Out of 14 point defects in crystals that contain aluminium, we want the one with a substitution energy of 2.6 eV, within 0.1 eV. Calculations use r2SCAN in the unnamed code and treat one candidate at a time. From earlier calculations we have the following values of change in volume per atom for the candidates.

\begin{tabular}{lrrr}
\hline
candidate & crystal structure & defect & change in volume (\%) \\
\hline
AlAgHg2S4 & I-42m & Sb-doped, cell of 32 atoms & 2.21 \\
Y2Al3SiSn & Cm & As-doped, cell of 28 atoms & -1.77 \\
Zr3AlIn2 & P4/mmm & Sn-doped, cell of 24 atoms & 1.06 \\
Al4SeC2S & I-4 & Cl-doped, cell of 64 atoms & -0.25 \\
Al3CuPt & P3m1 & Pd-doped, +2\% biaxial strain in the (0001) plane, cell of 45 atoms & 0.01 \\
AlNi & CsCl type & Hf-doped, cell of 32 atoms & 4.37 \\
AlN & wurtzite & Cl-doped, cell of 72 atoms & 2.38 \\
ScAl & CsCl type & Zr-doped, cell of 32 atoms & -0.02 \\
Al2In3As5 & R3m & Pb-doped, cell of 40 atoms & 1.19 \\
Al3Ru2 & I4/mmm & Cd-doped, cell of 45 atoms & 1.04 \\
Al4CuPt & R-3m & Ge-doped, cell of 24 atoms & 0.03 \\
AlRu & CsCl type & Cu-doped, cell of 32 atoms & -0.32 \\
ScAlIn2N4 & P2/m & Sn-doped, −1\% biaxial strain in the (001) plane, cell of 32 atoms & 0.70 \\
Al5In2As4P3 & R3m & Te-doped, cell of 42 atoms & 1.64 \\
\hline
\end{tabular}

Earlier results for point defects in crystals that contain aluminium show that those with a larger change in volume per atom mostly have a higher substitution energy. We use this to decide which candidate to try next.

For Hf-doped AlNi, the first crystal we calculate, the substitution energy is 3.1 eV. The value exceeds the target, so Cl-doped AlN, with a smaller change in volume per atom of 2.38 %, comes next and gives 8.6 eV. The value for Cl-doped AlN departs from the target, contrary to the guide. The change in volume per atom is evidently not the only thing that matters, so we keep searching. To bring the value down, we picked As-doped Y2Al3SiSn, with a smaller change in volume per atom of -1.77 %, and obtained -1.1 eV. From the last two results, a linear estimate gives a change in volume per atom of about -0.19 %. Among the crystals not yet calculated, Cl-doped Al4SeC2S is closest with -0.25 %. Its result is 0.9 eV. The linear estimate through the last two points is a change in volume per atom of about 1.04 %. We calculate Cd-doped Al3Ru2, whose change in volume per atom of 1.04 % is closest, and get 2.6 eV. The search ends here, since this is the crystal we wanted.